Search over pressure for a prescribed density in AlCu2Au (Heusler)

The aim is to find the pressure at which the density of AlCu2Au (Heusler) equals 11.24 g/cm³ to within 0.02 g/cm³. Calculations were performed with PBEsol in the unnamed plane-wave code. Calculations are available only at 0, 2.5, 5 and 7.5 GPa.

At 0 GPa, the first calculation yields 10.75 g/cm³. It is known that pressure raises the density. As the value so far is too low, the next run used 5 GPa and yielded 11.08 g/cm³. A linear estimate based on the last two runs gives about 7.4 GPa. Of the available settings, 7.5 GPa is closest. It yields 11.23 g/cm³. This value lies within the tolerance of the target, and the search stops here.